### Lattice parameter a of SrMnSi2 (I4/mmm) and the pressure required for a given value

The task is to find the pressure at which SrMnSi2 (I4/mmm) has a lattice parameter a of 3.679 Å, to within 0.008 Å. The answer is sought through MACE-MPA-0 calculations in MACE 0.3.16. The available runs are limited to the settings 0, 2, 4 and 8 GPa.

Starting at 0 GPa, one obtains 3.764 Å. The search has so far produced a value that is too high. Because pressure usually shortens the lattice parameters, it proceeds to 2 GPa, where the result is 3.721 Å. A straight line through the last two runs reaches the target at about 4.0 GPa. The nearest available setting, 4 GPa, gives 3.681 Å. This falls within the tolerance of the target, so the search ends.